The question considered here is which share of Ag replaced by Au brings the linear thermal expansion coefficient at 300 K of MgAg (CsCl type) to 19.09 ×10⁻⁶/K, to within 0.08 ×10⁻⁶/K. It is answered by calculations in VASP with PBEsol. Runs were possible at 0, 25, 50, 75 and 100 % only, and the discussion below is confined to these settings.

The search begins at 50 %, where the result is 19.67 ×10⁻⁶/K. The value lies above the target. To establish the direction of the dependence, the calculation is repeated at 0 %, where the result is 20.71 ×10⁻⁶/K. Linear estimation from the two latest runs suggests a setting of about 78 %. The nearest available choice, 75 %, is calculated next and yields 19.29 ×10⁻⁶/K. The value moved towards the target but did not reach it. A calculation further along, at 100 %, gives 19.09 ×10⁻⁶/K. The deviation from the target is within the tolerance. The search is accordingly complete after four runs.